For KIn9Co2 (P6/mmm), the pressure is varied until the lattice parameter a equals 8.687 Å within 0.008 Å. All runs use r2SCAN in the unnamed plane-wave code. Runs are restricted to the settings 0, 0.5, 1 and 2 GPa.

A first run at 0 GPa gives 8.753 Å. So far the result is too high. It is known that pressure usually shortens the lattice parameters. The next setting was therefore 0.5 GPa, which gave 8.733 Å. The last two runs, joined by a straight line, point to about 1.65 GPa. At 2 GPa, the nearest available, 8.671 Å is obtained. Since the target falls between the results at 0.5 GPa and 2 GPa, a setting between them, 1 GPa, is tried. It gives 8.711 Å. No available setting satisfies the tolerance. 1 GPa and 2 GPa are neighbours whose results enclose 8.687 Å, but neither is close enough. 2 GPa is the closest, with 8.671 Å. Linear interpolation between them gives about 1.60 GPa.